# Setting the uniaxial stress of Zn2SeS (P3m1) by varying the strain along [11-20] under uniaxial stress

In this section I look for the strain along [11-20] under uniaxial stress that brings the uniaxial stress of Zn2SeS (P3m1) to 0.7 GPa, within 0.2 GPa, with calculations done in UPET at the PET-OMat-S level. Only the settings -2, -1, +1 and +2 % were available for the runs.

The search begins at −2 %, where the result is −1.7 GPa. Physics gives a clear hint here: more stretching needs more tensile stress. With the value too low, the next setting to try was +1 %, and it produced 0.8 GPa. This meets the target of 0.7 GPa within the tolerance, which brought the search to an end.